**Finding the biaxial strain in the (10-10) plane at which SiGe9 (R3m) reaches a given volume per atom**

The target is a volume per atom of 22.67 Å³ for SiGe9 (R3m), within 0.07 Å³, and the setting to find is the biaxial strain in the (10-10) plane. The runs used PET-MAD-S 1.6 in UPET. The available settings for runs are -1.5, 0, +1.5 and +3 %, and no others.

Run one, at +1.5 %: 23.13 Å³.

The value so far is too high. Since stretching a crystal usually gives it more volume, the next run was 0 %, which gave 22.64 Å³.

This lies within the tolerance of the target, which ends the search.

By interpolation, the exact target of 22.67 Å³ lies at about +0.09 %.